We want to find the pressure that brings the minimum optical phonon frequency of SrHfO3 (cubic perovskite) to 25 cm⁻¹, give or take 2 cm⁻¹, using PBE in SIESTA. Runs can be done at 0, 2, 4 and 8 GPa, but not at any setting in between or beyond.

The first run, at 2 GPa, gives 44 cm⁻¹. That is too high, and one run does not show which way to go, so a second run is made at 8 GPa. It gives 56 cm⁻¹. Going this way did not help, so we try the other side at 0 GPa and get 24 cm⁻¹. That meets the target of 25 cm⁻¹. The search is complete after three runs. If we interpolate between the runs, the value of exactly 25 cm⁻¹ falls at about 0.10 GPa.